Which of 10 crystals that contain cadmium has a band gap of 0.91 eV, within 0.07 eV? You calculate the band gap for one candidate at a time with PBEsol in VASP. Previous calculations supply the mean nearest-neighbour distance of all candidates, listed below.

| candidate | mean nearest-neighbour distance (Å) |
|---|---|
| Cr4CdFeS8 (F-43m) | 2.3475 |
| Cs2CdPbF6 (R-3m) | 2.4654 |
| SrCdAsBr (Pmm2) | 2.8304 |
| MgZn4CdO6 (R3) | 1.9856 |
| MgCd4HgSeS5 (Cm) | 2.5086 |
| AlCd2AuTe4 (I-42m) | 2.6935 |
| MgCd4S5 (I-4m2) | 2.5017 |
| Zn4CdCoAu2 (R-3m) | 2.5671 |
| SrCdSn2O6 (R3) | 2.1203 |
| Cd3Se2S (P-3m1) | 2.7698 |

Earlier results for crystals that contain cadmium show that a larger mean nearest-neighbour distance mostly goes with a smaller band gap. We use this to choose the next candidate.

The first candidate is Cd3Se2S, and its band gap comes out as 0.00 eV. That is too low, so the next candidate has a smaller mean nearest-neighbour distance: MgCd4HgSeS5, with 2.5086 Å. It gives 0.93 eV. That matches the target of 0.91 eV, and the search ends after two runs.